ZrNb2CN2 (I4/mmm): finding the biaxial strain in the (110) plane that gives the wanted density

Target: a density of 8.08 g/cm³ for ZrNb2CN2 (I4/mmm), within 0.03 g/cm³. To get there, the biaxial strain in the (110) plane is changed and each run is calculated in VASP with PBEsol. The available settings are -1.5, 0, +1.5 and +3 %, and no others can be run.

Beginning with 0 %, the value comes out at 7.86 g/cm³.

Stretching a crystal usually lowers its density. With the value too low, that points to -1.5 % as the next setting. Result: 8.06 g/cm³. That is within the tolerance of the target, so the search stops here.